Finding the biaxial strain in the (110) plane that gives TiTaRu2 (P4/mmm) a chosen density

The density of TiTaRu2 (P4/mmm) is to be brought to 11.875 g/cm³, within 0.020 g/cm³, by a suitable choice of biaxial strain in the (110) plane. The calculations use PBEsol in GPAW. Calculations can be run only at the settings -2, -1, 0, +1 and +2 %, so the answer has to be taken from among these values.

At 0 %, the first run yields 12.099 g/cm³.

Here the value is too high, and stretching a crystal usually lowers its density. This points to +1 % as the next setting, which yields 11.987 g/cm³.

A straight line through the last two runs reaches the target at about +2.0 %. The nearest available setting is +2 %, which gives 11.873 g/cm³.

This meets the target of 11.875 g/cm³ within the tolerance, and no further runs are needed.

The following table records each of these runs in sequence, from the first to the last.

```
strain (%),density (g/cm³)
0,12.099
1,11.987
2,11.873
```